To find the shear strain between [1-100] and [11-20] at which the minimum direct gap of ZnS (wurtzite) comes to 2.09 eV (within 0.01 eV), I ran PBEsol calculations in VASP 6.6.1. Keep in mind that calculations could only be done for 0, +1.2, +2.4 and +3.6 %.

A first run at +1.2 % yields 2.13 eV.

Since the value is too high and a single point gives no direction, I tried 0 % next, which gives 2.15 eV.

Based on a straight line through the previous two runs, about +3.6 % should do it. Running at +3.6 %, the nearest option, gives 2.07 eV.

A straight line through the last two runs reaches the target at about +2.7 %. The nearest available setting is +2.4 %, which gives 2.10 eV.

That is within tolerance of the target, so the search stops here.